This search looks through 10 crystals that contain cadmium for a band gap of 0.58 eV, within 0.06 eV. I ran PBEsol calculations in VASP for one candidate after another. The mean nearest-neighbour distance of each candidate is known from earlier calculations and is listed below.

```json
[
  {"candidate": "Cd5Te2Se3", "structure": "R-3m", "mean nearest-neighbour distance (Å)": 2.861},
  {"candidate": "Be3CdSeS3", "structure": "Amm2", "mean nearest-neighbour distance (Å)": 2.199},
  {"candidate": "CdSnSbCl", "structure": "Amm2", "mean nearest-neighbour distance (Å)": 2.960},
  {"candidate": "Li2CdSnS4", "structure": "I-42m", "mean nearest-neighbour distance (Å)": 2.419},
  {"candidate": "ScAlCdAu", "structure": "F-43m", "mean nearest-neighbour distance (Å)": 2.874},
  {"candidate": "MgCd6Hg5Te6S6", "structure": "P31m", "mean nearest-neighbour distance (Å)": 2.621},
  {"candidate": "CsCd4P3", "structure": "P4/mmm", "mean nearest-neighbour distance (Å)": 2.774},
  {"candidate": "Cd3Te2Se", "structure": "P6_3mc", "mean nearest-neighbour distance (Å)": 2.723},
  {"candidate": "Cd4CCl4", "structure": "I4/mmm", "mean nearest-neighbour distance (Å)": 2.556},
  {"candidate": "BeCd2HgS4", "structure": "Pmm2", "mean nearest-neighbour distance (Å)": 2.318}
]
```

I guide the choice by a trend seen in earlier results for crystals that contain cadmium: those with a larger mean nearest-neighbour distance mostly have a smaller band gap.

I started with BeCd2HgS4 and obtained 0.89 eV. Since the value exceeds the target, I took Li2CdSnS4, whose mean nearest-neighbour distance is larger at 2.419 Å. The result was 1.86 eV. For Li2CdSnS4 the value moved the wrong way, so the mean nearest-neighbour distance is only a rough guide. The search continued. To bring the value down, I picked ScAlCdAu, with a larger mean nearest-neighbour distance (2.874 Å), and got 0.00 eV. Linear estimate: mean nearest-neighbour distance of about 2.732 Å. Nearest remaining candidate: Cd3Te2Se, 2.723 Å. Result: 0.25 eV. A straight line through the last two results puts the target at a mean nearest-neighbour distance of about 2.524 Å. Of the remaining candidates, Cd4CCl4 comes nearest (2.556 Å), and it gave 0.56 eV. This is the crystal the search was meant to find, and no further candidates need checking.